**Choosing the thickness of a film with (110) faces that gives RuGe (CsCl type) a target surface energy**

The task in this exercise is to find the thickness of a film with (110) faces that brings the surface energy of RuGe (CsCl type) to 1.293 J/m², to within 0.002 J/m², using PBE as implemented in VASP 6.6.1. Calculations are available only at the following settings: 4.3, 8.6, 12.9 and 17.2 Å.

Starting at 17.2 Å, the calculation yields 1.271 J/m².

Since the opening run sat at an end of the available settings and fell short of the target, the search can move in one direction only. The next candidate is 8.6 Å, which yields 1.294 J/m².

With this result inside the tolerance, the search ends after two runs.